Calculations with PBEsol in the unnamed plane-wave code were run on one candidate at a time to find which of 10 lanthanum-doped crystals had a change in volume per atom of 1.967 %, within 0.100 %.

For each candidate, distance to the site's neighbours was available from earlier calculations and is shown here.

| candidate | crystal structure | defect | mean distance to neighbours (Å) |
|---|---|---|---|
| MgZn2O3 | Pmm2 | La-doped, cell of 48 atoms | 2.255 |
| TiO2 | I4_1/amd | La-doped, cell of 30 atoms | 2.298 |
| Y3TaO7 | Cmcm | La-doped, cell of 44 atoms | 2.525 |
| Ca3As2P | P-62m | La-doped, cell of 36 atoms | 2.972 |
| ZrSiC2 | P6_3mc | La-doped, cell of 32 atoms | 2.339 |
| Th3Y | Cu3Au type | La-doped, cell of 32 atoms | 3.543 |
| ScNbO4 | P2/c | La-doped, cell of 24 atoms | 2.373 |
| SrPt3P | P4/nmm | La-doped, cell of 30 atoms | 3.236 |
| CaCu2O3 | Pmmn | La-doped, cell of 48 atoms | 2.433 |
| ThWB4 | Cmmm | La-doped, cell of 24 atoms | 2.904 |

Among lanthanum-doped crystals, a larger distance to the site's neighbours had mostly gone with a smaller change in volume per atom in earlier results, and the choice was guided by this.

The search began with La-doped ThWB4, whose change in volume per atom came out as 0.332 %. To bring the value up toward the target, La-doped Y3TaO7 was taken next for its smaller distance to the site's neighbours of 2.525 Å. The result was 1.073 %. Since the last result fell short of the target, La-doped ZrSiC2 was tried next, as its distance to the site's neighbours of 2.339 Å was smaller. It gave 1.971 %. With a result within the tolerance around the target of 1.967 %, this crystal was taken as the match after three runs.